Which isotropic strain gives the wanted band gap for BN (wurtzite)

Target: a band gap of 4.82 eV for BN (wurtzite), within 0.02 eV. The setting to vary is the isotropic strain. All runs use LDA in the unnamed code. Settings are fixed in advance. They are -3, -2.4, -1.2, -0.6 and 0 %, and runs are possible at these only.

A first calculation at 0 % gives 4.93 eV. No setting lies past the one used first. That first value was too high. The search can therefore move in one direction only. It moves to -0.6 %, which gives 4.89 eV. A straight line through the last two runs reaches the target at about -1.65 %. The nearest available setting is -1.2 %. It gives 4.85 eV. The target is still ahead in the same direction. The next setting is -3 %. It yields 4.71 eV. The target falls between the values at -3 % and -1.2 %. The next run goes in between, at -2.4 %. The result is 4.76 eV. The target, 4.82 eV, sits between two neighbouring settings. These are -2.4 % and -1.2 %. Each result is outside the tolerance. -1.2 % gives the nearer value, 4.85 eV. Interpolating between them gives roughly -1.60 %.